Let's find the biaxial strain in the (110) plane at which the mean nearest-neighbour distance of Sr2TiRuO6 (I4/m) hits 2.091 Å, within 0.002 Å. We use Quantum ESPRESSO 7.5 with PBE for each run. Keep in mind that runs are possible only at -3, -2, -1 and 0 %, and at no other setting.

The first run is at 0 %, and it gives 2.114 Å.

The result is too high. It helps to recall that stretching a crystal usually moves its atoms apart. Following that, we try −2 %, which gives 2.091 Å. Close enough, so no further runs are needed.